The aim is to find the biaxial strain in the (0001) plane at which the band gap of HfCdB2O6 (R-3) reaches 3.793 eV, within 0.010 eV. This is determined with optB88-vdW calculations in VASP. Before the calculations, the structures were relaxed using PBEsol. Runs are available at 0, +0.8, +1.6 and +2.4 % and at no intermediate or further settings.

The first calculation is done at +1.6 % and gives 3.903 eV.

Too high a value was obtained. With only one run the direction is unknown, so a second one is done at +2.4 %. It gives 3.795 eV. Since this is close enough to 3.793 eV, the search is complete.